**Lattice parameter c of TaSi3C4 (P3m1) as a function of share of Ta replaced by Nb**

For TaSi3C4 (P3m1), the lattice parameter c is to be brought to 10.637 Å, within 0.001 Å, by choice of share of Ta replaced by Nb. Each run is a calculation with PBE in VASP 6.6.1. Runs can be carried out at 0, 33.3, 66.7 and 100 % and at no other setting.

The first run, at 0 %, gives 10.620 Å.

The first run used a setting at one end of the range, and its value was too low. Only settings on one side remain, so the next run uses 66.7 %. It gives 10.629 Å.

The value moved toward the target but did not reach it. Going further, to 100 %, gives 10.637 Å.

This meets the target 10.637 Å within the tolerance. The search ends, having taken three runs.